Among 11 crystals of space group C2/m, the one with a density of 5.8 g/cm³, within 0.2 g/cm³, is sought. Candidates are calculated one after another with PBE, using CP2K. The candidates and their known mean atomic mass are listed below.

\begin{tabular}{lr}
\hline
candidate & mean atomic mass (u) \\
\hline
TiMo5N6 & 51.0 \\
CdPb5Te6 & 159.5 \\
Hf6C5 & 102.8 \\
Zr4HfN5 & 61.3 \\
Li3AlGa2O6 & 23.6 \\
Lu2C2O7 & 44.2 \\
Sc2InN3 & 41.1 \\
Nb6C5 & 56.1 \\
ScTaO4 & 48.3 \\
Sc5Al2P7 & 35.4 \\
Hf2Ti5N7 & 49.6 \\
\hline
\end{tabular}

Earlier results for crystals of space group C2/m show that a higher mean atomic mass mostly goes with a higher density. This tendency guided the choice of candidates.

The first calculation, for Hf6C5, yields a density of 12.5 g/cm³. Since the result is too high, Li3AlGa2O6 is chosen next for its lower mean atomic mass of 23.6 u. Its calculated value is 4.4 g/cm³. A straight line through the last two results puts the target at a mean atomic mass of about 37.3 u. Of the remaining candidates, Sc5Al2P7 comes nearest, with 35.4 u, and gives 3.2 g/cm³. The result for Sc5Al2P7 moved away from the target, contrary to the rule of thumb, so the mean atomic mass does not alone determine the outcome. The search continues. To raise the result, a candidate with a higher mean atomic mass is selected: Zr4HfN5 (61.3 u), giving 8.4 g/cm³. A linear estimate based on the two most recent results suggests a mean atomic mass near 48.3 u. Calculated next is ScTaO4, the nearest remaining at 48.3 u, giving 5.8 g/cm³. This crystal is therefore the one sought.